Task: among 10 crystals of four elements, find one with a shear modulus of 39 GPa, within 3 GPa. I compute one candidate at a time, using r2SCAN+rVV10 in VASP. Earlier calculations give the mean nearest-neighbour distance of each candidate:

| candidate | structure | mean nearest-neighbour distance (Å) |
|---|---|---|
| MgCdHgS3 | P3m1 | 2.493 |
| BaGaO2F | P4/mmm | 2.147 |
| AlGa2SbP2 | P3m1 | 2.401 |
| AlGa2SbAs2 | P3m1 | 2.481 |
| MgCdHgSe3 | P3m1 | 2.610 |
| Ba2ZrPbO6 | I4/m | 2.240 |
| BaScO2F | P4/mmm | 2.250 |
| MgCdSeS | Pmm2 | 2.503 |
| MgCdHgTe3 | P3m1 | 2.808 |
| AlGaTl2Se4 | I-42m | 2.613 |

Among crystals of four elements, a larger mean nearest-neighbour distance has mostly gone with a lower shear modulus in earlier results. This guides my choice. First candidate: MgCdHgTe3. Result: 13 GPa. Too low a result was obtained, and the next candidate, AlGaTl2Se4, was picked for its smaller mean nearest-neighbour distance of 2.613 Å. Its result is 17 GPa. That is below the target. Next is AlGa2SbAs2, with a smaller mean nearest-neighbour distance of 2.481 Å. Result: 39 GPa. This crystal meets the target. Done after three runs.